The question here is at which biaxial strain in the (0001) plane the mean nearest-neighbour distance of InGaZnO4 (R3m) reaches 1.9891 Å, within 0.0004 Å. We answer it with PET-OMAD-S calculations in UPET 0.3.1. We can run the calculation at -2, -1, 0, +1 and +2 %, and at no other setting.

The first run, at +2 %, gives 1.9898 Å. The result so far is too high, and stretching a crystal usually moves its atoms apart. On that basis the search continues with 0 %, which returns 1.9846 Å. With the target between the values at 0 % and +2 %, we choose +1 % next and obtain 1.9889 Å. With this result inside the tolerance, the search is complete. It took three runs in total. Interpolation between the runs puts exactly 1.9891 Å at roughly +1.22 %.